## Selecting from crystals that contain bromine by transverse speed of sound

Among 11 crystals that contain bromine, we look for one with a transverse speed of sound of 1.51 km/s, within 0.02 km/s. The transverse speed of sound is calculated with PBEsol using VASP 6.6.1, for one candidate after another. The following table shows the volume per atom of the candidates, as found in earlier calculations.

```
candidate	structure	volume per atom (Å³)
PbBr2	fluorite	32.043
Cs2Cd2I5Br	I4/mmm	39.628
Rb2IBrO6	R3m	17.856
K2IBr	P4/mmm	39.514
RbKIBr	P4/mmm	42.085
Li4H8Br3ClO4	Pm	11.863
KTlBr2	P-3m1	35.385
CuBr	zinc blende	21.836
PbBrF	P4/nmm	21.592
Rb3BrCl2	P-3m1	36.648
InBr	CsCl type	29.134
```

Among crystals that contain bromine, earlier results show a general pattern: where the volume per atom is larger, the transverse speed of sound is mostly lower. This helps guide the search.

First we calculate InBr and obtain 1.26 km/s.

As the value falls short of the target, a crystal with a smaller volume per atom is chosen next. This is CuBr, at 21.836 Å³, and the result is 1.52 km/s.

With this result the search ends: this crystal is the one that was looked for.